The problem is to find the shear strain between [11-20] and [1-100] at which the mean nearest-neighbour distance of Ti (hcp) reaches 2.8707 Å, within 0.0010 Å. Calculations with r2SCAN in the unnamed plane-wave code are used to answer it. Only the settings 0, +1.5, +3 and +4.5 % may be used for runs. Intermediate values are not accessible.

A first calculation at +3 % gives a value of 2.8577 Å.

The value falls short of the target, but one run does not tell us which way to proceed. We therefore try +4.5 %, which gives 2.8508 Å.

Drawing a straight line through the two most recent points, we expect the target at roughly +0.2 %. The closest setting we can use is 0 %. It gives 2.8712 Å.

This value is close enough to 2.8707 Å, and the search is complete after three runs.

All of the runs described so far are summarised below in the order of their execution.

```
strain (%)  mean nearest-neighbour distance (Å)
3                                        2.8577
4.5                                      2.8508
0                                        2.8712
```